# Finding the thickness of a film with (10-10) faces that gives AlP (wurtzite) a wanted minimum direct gap

Here we search for the thickness of a film with (10-10) faces that gives AlP (wurtzite) a minimum direct gap of 1.829 eV, within 0.010 eV, using LDA in VASP. Only the settings 6.6, 10, 13.3 and 16.6 Å are available for runs.

At 16.6 Å, the first result is 1.800 eV. The first result, taken at an end of the range, was too low. That leaves settings on one side only, so we go on with 10 Å, which yields 1.834 eV. So the answer is 10 Å, where the result is 1.834 eV. That took two runs.